**Finding the biaxial strain in the (001) plane that gives BeSO4 (I-4) a target in-plane stress**

Using VASP at the LDA level, we searched for the biaxial strain in the (001) plane giving BeSO4 (I-4) an in-plane stress of 0.445 GPa, within 0.100 GPa. Calculations can only be run at the following settings: -2.4, -1.2, +1.2 and +2.4 %.

Starting at -1.2 %, we obtain -0.536 GPa. So far the result is too low, and more stretching needs more tensile stress. That points to +2.4 %, which gives 1.016 GPa. Linearly, the target should lie near +1.1 %. The closest setting available is +1.2 %, and it gives 0.512 GPa. This meets the target: +1.2 % gives 0.512 GPa, after three runs in all.